The aim of this search is to find which of 12 crystals of space group Cm that contain oxygen has a mean nearest-neighbour distance of 1.92 Å, within 0.01 Å. The mean nearest-neighbour distance is calculated for one candidate at a time with LDA in SIESTA.

The table below gives the known mean atomic mass for every candidate.

```
candidate	mean atomic mass (u)
Sc2TaNbO8	41
NbMoO4	42
TaNbO4	56
Ti4Pb2ClO9F	47
MgZnSi2O6	24
MgGeO2	32
Zr2TiGeO8	36
MgZnO2	30
Rb3TaNb2O9	51
MgGa2In2CdO8	45
MgZn6CdO8	41
TaNb3N4O4	48
```

Among crystals of space group Cm that contain oxygen, earlier results indicate that a higher mean atomic mass mostly goes with a larger mean nearest-neighbour distance. The selection of candidates is guided accordingly.

The first candidate is Ti4Pb2ClO9F, whose mean nearest-neighbour distance comes out as 1.99 Å.

The last result is too high, so a crystal with a lower mean atomic mass was taken next: Sc2TaNbO8, with a mean atomic mass of 41 u. It gave 1.92 Å.

This crystal meets the requirement, and the search is accordingly closed.